**The transverse strain of Cu2AuI3 (P3m1) as a function of strain along [11-20] under uniaxial stress**

The aim was to find the strain along [11-20] under uniaxial stress at which Cu2AuI3 (P3m1) has a transverse strain of −0.4 %, to within 0.1 %, using PET-OMat-S calculations in UPET 0.3.1. Calculations are available only at -2.4, -1.2, +1.2 and +2.4 %, so the answer is limited to these settings.

A first calculation at −2.4 % yields 0.8 %.

Given that a crystal that is stretched in one direction usually shrinks across it, a value that is too high points toward +1.2 %, and the run there gave −0.4 %.

That is close enough to the target, −0.4 %, and the search stops here after two runs.